SiC7 (P-43m): biaxial strain in the (001) plane required for a target density

Search over the biaxial strain in the (001) plane for SiC7 (P-43m), target density 3.24 g/cm³, tolerance 0.01 g/cm³. Method PBE, program ABINIT. Available settings for the runs: 0, +0.8, +1.6 and +2.4 %. No other values can be run.

The first calculation, at +0.8 %, yields 3.32 g/cm³. With the value too high, +2.4 % is taken next, since stretching a crystal usually lowers its density. Obtained: 3.24 g/cm³. That meets the target 3.24 g/cm³ within tolerance. Search stopped after two runs.